The aim is to identify which of 10 crystals of three elements has an effective hole mass of 2.2 mₑ within 0.1 mₑ. Candidates are calculated one after another with r2SCAN+D3(BJ) in GPAW 26.7.0. The crystal structures used here had been relaxed beforehand with PBEsol. Below, each candidate is listed with its band gap from earlier calculations.

<table>
<tr><th>candidate</th><th>structure</th><th>band gap (eV)</th></tr>
<tr><td>Al2BiAs</td><td>P-4m2</td><td>0.59</td></tr>
<tr><td>GaBP2</td><td>P-4m2</td><td>0.63</td></tr>
<tr><td>CaBe2Sb2</td><td>P-3m1</td><td>0.49</td></tr>
<tr><td>Li8Te3S</td><td>Pm-3m</td><td>2.83</td></tr>
<tr><td>Na2CuBr3</td><td>P-3m1</td><td>2.01</td></tr>
<tr><td>Al2SbAs</td><td>P3m1</td><td>0.78</td></tr>
<tr><td>Cu4BrCl3</td><td>P3m1</td><td>1.02</td></tr>
<tr><td>Al3As2P</td><td>I-4m2</td><td>1.81</td></tr>
<tr><td>In3AsP2</td><td>Imm2</td><td>0.73</td></tr>
<tr><td>GaBP2</td><td>P3m1</td><td>0.54</td></tr>
</table>

Earlier results for crystals of three elements show that those with a larger band gap mostly have a larger effective hole mass. This is used to guide the choice of candidates.

The calculation of GaBP2 (P3m1) is carried out first and gives 0.3 mₑ. The last result falls short of the target. A candidate with a larger band gap is therefore calculated: Na2CuBr3 (2.01 eV), which yields 2.2 mₑ. The search ends here, since this crystal reaches the target of 2.2 mₑ within the tolerance after two runs.